Using PBE in CP2K 2026.2, we vary the share of Cu replaced by Ag for CuRu (R-3m) until its density comes to 10.742 g/cm³, within 0.040 g/cm³. The set of possible settings is limited to 0, 25, 50, 75 and 100 %.

Starting at 25 %, we get 10.542 g/cm³.

Too low so far, and with one point the direction is unknown. The run at 50 % gives 10.735 g/cm³.

This result is close enough to 10.742 g/cm³, so we stop here.